### Setting the lattice parameter a of SnAs (rock salt): a search over share of As replaced by Sb

At which share of As replaced by Sb does the lattice parameter a of SnAs (rock salt) reach 5.7840 Å, within 0.0020 Å? This is answered with MACE-MPA-0 calculations in MACE. Runs are available only at 0, 3.7, 6.25 and 12.5 %.

Starting at 0 %, the calculation gives 5.7608 Å. The first run used the setting at one end of the range, and its value came out too low. That leaves only the settings on one side, so 3.7 % is tried next. It gives 5.7774 Å.

A straight line through the last two runs reaches the target at about 5.2 %. The nearest available setting, 6.25 %, gives 5.7890 Å. The search ends without a match. Settings 3.7 % and 6.25 % are adjacent and bracket the target of 5.7840 Å. Neither result is within tolerance. Closest: 6.25 %, with 5.7890 Å. A straight line between them gives about 5.2 %.